### Screening films with (11-20) faces that contain tin for a required electron affinity

Target: an electron affinity of 3.541 eV, within 0.040 eV. Candidates: 12 films with (11-20) faces that contain tin. Method: PBE in Quantum ESPRESSO 7.5, one crystal per run. Previous calculations provide the band gap for every candidate:

```json
[
  {"candidate": "Sn5Se3S2(11-20)", "crystal structure": "R-3m", "film": "6.3 Å", "band gap (eV)": 0.407},
  {"candidate": "Si3Sn(11-20)", "crystal structure": "P3m1", "film": "4.1 Å, H-capped", "band gap (eV)": 2.637},
  {"candidate": "GeSn2C(11-20)", "crystal structure": "P3m1", "film": "7.9 Å", "band gap (eV)": 0.362},
  {"candidate": "GeSnTeSe(11-20)", "crystal structure": "R3m", "film": "4.2 Å", "band gap (eV)": 1.014},
  {"candidate": "Sn2Pb3Se3S2(11-20)", "crystal structure": "R-3m", "film": "6.4 Å", "band gap (eV)": 0.288},
  {"candidate": "SiSn2C(11-20)", "crystal structure": "P3m1", "film": "3.9 Å", "band gap (eV)": 0.405},
  {"candidate": "ZrHfNi2Sn2(11-20)", "crystal structure": "R3m", "film": "4.3 Å", "band gap (eV)": 0.287},
  {"candidate": "SiSn(11-20)", "crystal structure": "P3m1", "film": "6.4 Å, H-capped", "band gap (eV)": 1.243},
  {"candidate": "BeSnAs2(11-20)", "crystal structure": "R3m", "film": "4.0 Å", "band gap (eV)": 0.822},
  {"candidate": "SnPbSeS(11-20)", "crystal structure": "R3m", "film": "12.8 Å", "band gap (eV)": 0.928},
  {"candidate": "MgSnBi2(11-20)", "crystal structure": "R3m", "film": "4.8 Å", "band gap (eV)": 0.593},
  {"candidate": "SiGe2Sn(11-20)", "crystal structure": "P3m1", "film": "4.2 Å, H-capped", "band gap (eV)": 2.382}
]
```

We rely on a trend seen earlier for films with (11-20) faces that contain tin: where the band gap is larger, the electron affinity is mostly smaller. This helps decide which candidate comes next. The first candidate is SiGe2Sn(11-20), and its electron affinity comes out at 3.005 eV. To bring the value up toward the target, we try a smaller band gap. SiSn(11-20), at 1.243 eV, gives 3.530 eV. Target met: SiSn(11-20) gives 3.530 eV.